It is to be determined which of 11 crystals of two elements reaches a Debye temperature of 764.8 K, with a tolerance of 20.0 K. The calculations are run one candidate at a time in SIESTA, with PBE.

Known values of mean atomic mass for all candidates are given in the following table.

```
candidate,structure,mean atomic mass (u)
MnSe,wurtzite,66.95
NiPt3,Cu3Au type,160.98
Pd3Pt,Cu3Au type,128.59
VN,rock salt,32.47
ScP,rock salt,37.97
ZrIr3,Cu3Au type,166.97
InBi,zinc blende,161.90
Pt3Sn,Cu3Au type,175.99
BAs,zinc blende,42.87
Cd3Cu,Cu3Au type,100.19
BaCa3,Fm-3m,64.39
```

Earlier results for crystals of two elements show that those with a higher mean atomic mass mostly have a lower Debye temperature. This was used to guide the choice of candidates.

The first candidate is MnSe, for which 185.9 K is obtained. Too low a value is found, so the search moves to a lower mean atomic mass. For VN, with 32.47 u, 820.3 K is obtained. Fitting a straight line to the last two results gives a mean atomic mass of about 35.49 u. So ScP is next, at 37.97 u. Its result is 540.8 K. Search outcome: no match. According to the guiding rule and the values computed so far, the wanted crystal should have a mean atomic mass in the range 32.47 u to 37.97 u. No candidate left untested falls within this range. The closest value, 820.3 K, was given by VN.